So for NdNi3C (Pm-3m), we're looking for the pressure where the mean nearest-neighbour distance comes out at 2.155 Å, within 0.002 Å. The runs are SevenNet-l3i5, done in SevenNet. Runs are possible at 0, 1.5, 3, 4.5 and 6 GPa. That's the full list.

We start at 4.5 GPa. That gives 2.148 Å.

Our value is too low. Because pressure usually brings the atoms closer together, the next step is 3 GPa. It gives 2.155 Å. That is within the tolerance. We stop here.